Our target is a uniaxial stress of 3.5 GPa for GeO2 (rutile), within 0.7 GPa. We vary the strain along [001] under uniaxial stress and calculate each setting with LDA in CP2K 2026.2. Runs are available at -1.5, -0.75, +0.75 and +1.5 % and at no other setting, so the answer must be one of these.

At -1.5 %, our first run yields -7.0 GPa. The last value is too low, and more stretching needs more tensile stress. So we step to -0.75 %, where the calculation returns -3.4 GPa. We fit a straight line to the last two runs and read off about +0.69 %. The run at +0.75 %, nearest to that, gives 3.2 GPa. This result meets the target within the tolerance, and the search ends.